Locating the biaxial strain in the (001) plane at which Fe2NiPt (P2/m) attains a required strain normal to the plane

Using UPET with PET-OMat-S, we determined which biaxial strain in the (001) plane brings the strain normal to the plane of Fe2NiPt (P2/m) to 0.370 %, allowing a deviation of 0.020 %. Runs are available at -1.5, -0.75, +0.75 and +1.5 % and at no other settings.

Starting at +0.75 %, we obtain -0.420 %. Given that a crystal that is stretched in a plane usually gets thinner across it, and that the value found so far is too low, the search continues at -1.5 %. The result there is 0.438 %. The target therefore lies between the results at -1.5 % and +0.75 %, so -0.75 %, which lies between them, was tried next. It gives 0.382 %. This lies within the tolerance, and the search ends here. Interpolation between the calculated points suggests that exactly 0.370 % corresponds to approximately -0.728 %.